For Sc3InN4 (R-3m), the pressure is sought at which the change in volume per atom comes to −7.964 %, with a tolerance of 0.300 %. Each run is a PBEsol calculation in VASP 6.6.1. Calculations are available only at 5, 10, 15 and 20 GPa.

The search starts at 15 GPa, where the result is −6.182 %.

The value exceeds the target, but one run alone does not reveal the direction to go. A second run at 20 GPa gives −7.864 %.

This lies within the tolerance, and the search ends after two runs.